The task is to find the thickness of a film with (110) faces that brings the electron affinity of CdS (zinc blende) to 4.41 eV, within 0.03 eV. Each run is a calculation with PBEsol in the unnamed plane-wave code. Only the settings 6.2, 10.3, 14.4 and 18.5 Å can be computed. Values between them are not available.

We begin at 14.4 Å. The result is 4.57 eV. The result lies too high. A single run cannot tell us the direction. A second run at 18.5 Å gives 4.66 eV. The result moved further from the target. The next setting, 10.3 Å, lies on the other side. There the value is 4.41 eV. The result is close enough to 4.41 eV. The search is complete after three runs.